# Finding the share of In replaced by Ga that gives In2AsP (Pmn2_1) a chosen Young's modulus

Calculations with r2SCAN in the unnamed plane-wave code seek the share of In replaced by Ga at which the Young's modulus of In2AsP (Pmn2_1) equals 81.2 GPa, within 2.0 GPa. The possible settings are 0, 25, 50, 75 and 100 %. Values between them were not calculated.

At 50 %, the first result is 99.6 GPa. This lies above the target. To find the direction, a run at 0 % follows. It yields 80.0 GPa. The result lies within the tolerance. No further runs were needed. Exactly 81.2 GPa would lie at about 3.1 %, interpolated between the runs.